Adjusting the thickness of a film with (100) faces to reach a set mean nearest-neighbour distance in MgZn2Te3 (Imm2)

We sought the thickness of a film with (100) faces at which the mean nearest-neighbour distance of MgZn2Te3 (Imm2) reaches 2.6189 Å to within 0.0007 Å, using PET-OMAD-S calculations in UPET 0.3.1. Runs are available at 4.4, 6.5, 8.7 and 10.9 Å and at no other settings.

An initial calculation at 10.9 Å returned 2.6263 Å. An extreme setting was used for the first run, and its value exceeded the target. The remaining candidates therefore all lay to one side of it. Moving to 8.7 Å gave 2.6205 Å. Since the step did not go far enough, the next point was taken beyond it, at 6.5 Å, giving 2.6187 Å. The result is within the tolerance, and no further runs were needed. In total the search took three runs.